Using Quantum ESPRESSO at the HSE06 level, we search for the pressure at which the band gap of LiBr (rock salt) equals 6.930 eV within 0.007 eV. Prior to these calculations, all structures had been relaxed using PBEsol. Runs could be performed exclusively at 0, 5, 10, 15 and 20 GPa, and no intermediate settings were considered.

We begin at 0 GPa, which gives 6.346 eV. A result that is too low at the outermost setting leaves only one direction open. The subsequent run therefore used 5 GPa, for which the value was 6.834 eV. The change was in the correct direction yet insufficient. Continuing to 10 GPa yields 6.879 eV. From a linear estimate through the last two points, the target is expected near 15.7 GPa. We therefore run at 15 GPa, the closest available setting, and obtain 6.907 eV. The straight line through the preceding two runs meets the target at roughly 19.1 GPa. At the nearest available setting, 20 GPa, the result is 6.925 eV. This value lies within the tolerance, and the search therefore ends after five runs.